**Candidate selection for a required density of states near the Fermi level among crystals of space group Cmmm**

This memo sets out a search among 8 crystals of space group Cmmm for a density of states near the Fermi level of 0.19 states/eV per atom within 0.01 states/eV per atom, calculating one candidate at a time with PBE in Elk 10.4.9. Before these calculations, all structures had been relaxed using PBEsol. For guidance, the mean atomic mass of each candidate, already known, is tabulated below.

| candidate | mean atomic mass (u) |
|---|---|
| AgMo | 101.91 |
| AlGe | 49.81 |
| NbMo | 94.43 |
| AlIn | 70.90 |
| YMg2B6 | 22.49 |
| TiTa | 114.41 |
| HfTaCo4Ge4 | 88.57 |
| Cr3Mo | 62.98 |

Among crystals of space group Cmmm, a higher mean atomic mass has generally gone with a higher density of states near the Fermi level in earlier results, and the search is steered accordingly.

HfTaCo4Ge4 was calculated first and gives 0.57 states/eV per atom. The value exceeds the target. We therefore moved to Cr3Mo, whose mean atomic mass is lower at 62.98 u, and obtained 0.75 states/eV per atom. Cr3Mo went the wrong way, against the expected trend. Evidently the mean atomic mass does not decide the matter alone. Being too high, this points towards a lower mean atomic mass. The candidate YMg2B6, with a mean atomic mass of 22.49 u, gives 0.19 states/eV per atom. This is the crystal sought, and the search ends after three runs.